We search 13 crystals that contain magnesium for a band gap of 6.063 eV, within 0.200 eV, and calculate the band gap for one candidate at a time with HISS in the unnamed code. Before these calculations, we relax the crystal structures with HSE06. Before the search, we collect the known mean atomic mass of every candidate in a table.

```
candidate            mean atomic mass (u)
Mg2Cd3Te5 (I-4m2)                  102.38
Mg2V2O7 (C2/m)                      23.86
MgHgTe2 (I-42d)                    120.02
MgMnW2O8 (P2)                       47.91
MgWO4 (P2/c)                        45.36
MgTiO3 (R3c)                        24.03
MgSiO3 (Cmcm)                       20.08
Mg2Hg3Te5 (I-4m2)                  128.84
MgMnW2O8 (P-1)                      47.91
MgGeSe3 (R-3)                       66.77
Sr2MgSb2 (Cmc2_1)                   88.61
La2MgHfO6 (R-3)                     57.66
Mg4Cd5HgTe10 (C222)                106.79
```

The choice follows a trend from earlier results. In crystals that contain magnesium, the band gap is mostly smaller when the mean atomic mass is higher.

The search opens with MgMnW2O8 (P-1), which gives 4.075 eV.

Since the last value is too low, the next candidate is MgSiO3, with a lower mean atomic mass of 20.08 u. We obtain 8.435 eV.

We fit a straight line to the last two results and obtain a mean atomic mass of about 35.22 u for the target. The closest remaining candidate, MgWO4 with 45.36 u, gives 5.725 eV.

This is below the target, so we pick a crystal with a lower mean atomic mass next: MgTiO3, with a mean atomic mass of 24.03 u. It gives 5.974 eV.

This matches 6.063 eV within the tolerance, so the search ends here after four runs.